I look for the pressure that gives Ta2Nb2CN3 (P4/mmm) a lattice parameter c of 4.4143 Å, within 0.0020 Å. Method: PBE, run in VASP. Only 0, 2, 4, 6 and 8 GPa can be computed, so I stay with those.

At 0 GPa the result is 4.4312 Å. The value so far is too high. Since pressure usually shortens the lattice parameters, I moved to 2 GPa, which gave 4.4221 Å.

Drawing a straight line through the last two results, I expect the target at about 3.7 GPa. At 4 GPa, the nearest setting, the result is 4.4132 Å. That meets the target of 4.4143 Å, and I end the search.